I look among 8 crystals of space group I-42m for one with a minimum direct gap of 3.155 eV, within 0.100 eV. Each candidate is calculated separately with optB86b-vdW in VASP 6.6.1. For the structures themselves I relied on a prior relaxation with PBEsol.

Below is the mean atomic mass of all candidates, known before the search.

```
candidate  mean atomic mass (u)
BaHfAl2O6                 46.58
LaScAl2O6                 33.38
Zr3HfS8                   59.05
Zr3HfSe8                  90.33
LaLuAl2O6                 46.38
LaYAl2O6                  37.78
Zr3HfO8                   48.35
BaHfGa2O6                 55.13
```

In earlier results for crystals of space group I-42m, the mean atomic mass and the minimum direct gap mostly move in opposite directions: a higher mean atomic mass usually means a smaller minimum direct gap. I let this guide the search. For Zr3HfS8, the first candidate, I get a minimum direct gap of 1.045 eV. Too low. The next candidate should have a lower mean atomic mass, so I pick LaScAl2O6 (33.38 u), which gives 3.116 eV. With this result I have found the crystal I was looking for.